A Young's modulus of 166 GPa, within 10 GPa, is sought among 11 crystals that contain zirconium. For this purpose, the candidates are calculated individually with UPET at the PET-MAD-S 1.6 level. The candidates are listed below together with their formation energy, taken from earlier calculations.

| candidate | structure | formation energy (eV/atom) |
|---|---|---|
| ZrTiSiGe | Pm | -0.79 |
| ZrHf5C2N4 | Cmmm | -1.70 |
| ZrAg | R-3m | 0.16 |
| ZrTiTa2Si3Ge | Pm | -0.39 |
| ZrZn2Cu4GeS8 | Amm2 | -0.78 |
| Zr2RuC | P6_3/mmc | -0.60 |
| ZrHf5 | P-6m2 | 0.00 |
| ZrWSe4 | Pc | -0.71 |
| ZrTiN2 | P4/mmm | -1.91 |
| ZrHf3Nb2N6 | P3m1 | -1.69 |
| Zr2HfCN2 | P3m1 | -1.72 |

For crystals that contain zirconium, a higher formation energy has been found in earlier results to go mostly with a lower Young's modulus, and the selection was guided accordingly. A first calculation is performed for Zr2RuC and yields a Young's modulus of 225 GPa. Since the value is too high, the search moves to a higher formation energy. For ZrTiTa2Si3Ge, with -0.39 eV/atom, 196 GPa is obtained. A linear estimate from the two most recent results points to a formation energy of about -0.17 eV/atom. The nearest remaining candidate is ZrHf5, with 0.00 eV/atom, for which 117 GPa is obtained. The search for a crystal with 166 GPa was ended after three runs. The results indicate that such a crystal should have a formation energy between -0.39 eV/atom and 0.00 eV/atom, yet the untried candidates all lie outside this range. The closest result is that of ZrTiTa2Si3Ge, 196 GPa.